Reaching a target in-plane stress for AlAuSb4O12 (P2/m) by adjusting the biaxial strain in the (010) plane

Our task concerns AlAuSb4O12 (P2/m). We look for the biaxial strain in the (010) plane at which its in-plane stress is −2.69 GPa, within 0.30 GPa. The calculations use PBE and run in the unnamed plane-wave code. Only the following settings can be chosen for a run: -1.6, -0.8, +0.8 and +1.6 %.

At −0.8 %, the first calculation yields −1.36 GPa.

The current value is too high. Here the physics helps, since more stretching needs more tensile stress. The next setting is therefore −1.6 %. It gives −2.80 GPa.

This result is within the tolerance. No more runs are needed.

The runs also allow an interpolation. It puts the setting for exactly −2.69 GPa at about −1.539 %.